This page tracks a search through 13 point defects in crystals that contain titanium for a defect formation energy of 0.8 eV within 0.2 eV, with each candidate calculated separately in MACE at the MACE-MPA-0 level. Earlier calculations already give the maximum shift of a host atom of each candidate, as listed in the table below.

```
candidate   crystal structure                                                      defect  max. shift of a host atom (Å)
HfTi2CN2                P-3m1                            N interstitial, cell of 25 atoms                          0.185
Ti2SiGeO8                  C2                   O vacancy (site 2 of 4), cell of 23 atoms                          0.493
TiGe2SnO8                Cmmm         O vacancy (next to 2 Ge and 1 Ti), cell of 23 atoms                          0.320
TiZn                CsCl type                                Zn vacancy, cell of 31 atoms                          0.105
TiTaRu2                P4/mmm                         Ta-on-Ru antisite, cell of 32 atoms                          0.054
ZrTiNbN3                 Imm2                         Zr-on-Ti antisite, cell of 30 atoms                          0.089
Zr3Hf2TiN6               P3m1                  Hf vacancy (site 2 of 2), cell of 47 atoms                          0.099
Hf3TiO8                 I-42m           Ti-on-Hf antisite (8-fold site), cell of 24 atoms                          0.098
TiSiC2                   P3m1                   C vacancy (site 3 of 6), cell of 35 atoms                          0.421
Ti2CN                    Pmm2                                 N vacancy, cell of 31 atoms                          0.126
Ti                        fcc                            N interstitial, cell of 28 atoms                          0.030
TiAlGa                 I4_1md  Ti vacancy (next to 6 Al, 4 Ga and 2 Ti), cell of 23 atoms                          0.103
Hf2Ti2CN3                R-3m                                 C vacancy, cell of 31 atoms                          0.104
```

Earlier results for point defects in crystals that contain titanium show that those with a larger maximum shift of a host atom mostly have a higher defect formation energy, and this guides which candidate to try next.

A first calculation for the O vacancy in Ti2SiGeO8 gives a defect formation energy of 5.7 eV. Because the result is too high, we choose the N interstitial in HfTi2CN2 next, whose maximum shift of a host atom of 0.185 Å is smaller. Its value is 2.2 eV. A straight line through the last two results puts the target at a maximum shift of a host atom of about 0.062 Å. Of the remaining candidates, the Ta-on-Ru antisite in TiTaRu2 comes nearest with 0.054 Å, and it gives 0.9 eV. This crystal meets the tolerance, and the search closes after three runs.